Screening crystals that contain cobalt for a chosen elastic constant C44

Goal: among 10 crystals that contain cobalt, a crystal with an elastic constant C44 of 61.67 GPa (within 3.00 GPa). Each candidate was run singly with MACE-MPA-0 in MACE 0.3.16.

Earlier calculations had given the volume per atom for every candidate. These values are listed below.

| candidate | structure | volume per atom (Å³) |
|---|---|---|
| La2CoNiSe6 | R-3 | 21.6 |
| Co2NiRuSi8 | R3m | 13.6 |
| CoCuAu | P3m1 | 14.0 |
| FeCo3Cu3Mo | P-4m2 | 11.9 |
| MnCo2Sb | Heusler | 13.5 |
| CoRuSn4 | P4/mmm | 20.5 |
| TaAlCo4 | F-43m | 12.1 |
| Mn6CoMo | P-6m2 | 11.5 |
| TaCo2W2 | I4/mmm | 14.2 |
| CoNi2Cu4Pt | P4/mmm | 12.1 |

Among crystals that contain cobalt, a larger volume per atom had mostly gone with a lower elastic constant C44 in earlier results. The search was steered by this.

1. Started with CoCuAu, which gave 42.05 GPa.
2. Since the value was too low, the next candidate needed a smaller volume per atom. FeCo3Cu3Mo, at 11.9 Å³, was run and gave 107.76 GPa.
3. Fitting a straight line to the last two results pointed to a volume per atom of about 13.4 Å³. Next was MnCo2Sb, with 13.5 Å³, the nearest available. Result: 96.83 GPa.
4. Since the value was too high, the next candidate needed a larger volume per atom. Co2NiRuSi8, at 13.6 Å³, was run and gave 47.53 GPa.

Stopped the search after four runs. The results and the search rule placed the volume per atom of the wanted crystal between 13.5 Å³ and 13.6 Å³. No remaining candidate had a volume per atom in that range. The closest was Co2NiRuSi8, with 47.53 GPa.